### Identifying a crystal with the required formation energy among crystals that contain tungsten

The aim is to identify which of 10 crystals that contain tungsten has a formation energy of -0.2134 eV/atom, within 0.0300 eV/atom. The formation energy is calculated for one candidate at a time, using r2SCAN in VASP. For all candidates, the mean nearest-neighbour distance has already been calculated. The values are collected below.

| candidate | mean nearest-neighbour distance (Å) |
|---|---|
| NbW2Mo3C6 (P3m1) | 2.19 |
| Ti2VWO8 (Cmm2) | 1.94 |
| Au7W (Fm-3m) | 2.91 |
| TaWN2 (P-3m1) | 2.20 |
| NbW (CsCl type) | 2.80 |
| Ta3W5 (Pmmm) | 2.77 |
| HfWSi (I4mm) | 2.69 |
| Nb2WCN2 (Pm) | 2.08 |
| WMoN2 (Pmma) | 2.17 |
| NbW2CN2 (Pm) | 2.05 |

In earlier results for crystals that contain tungsten, those with a larger mean nearest-neighbour distance have mostly shown a higher formation energy. The search makes use of this relation when selecting candidates.

For Nb2WCN2, the first crystal considered, the calculation gives -0.7869 eV/atom. This is too low, so a crystal with a larger mean nearest-neighbour distance is chosen next: TaWN2, with a mean nearest-neighbour distance of 2.20 Å. It gives -0.6551 eV/atom. From the last two results, a linear estimate indicates a mean nearest-neighbour distance of approximately 2.60 Å. The next candidate is therefore HfWSi (2.69 Å), with the result -0.2195 eV/atom. This is the crystal that was sought, and the search concludes here.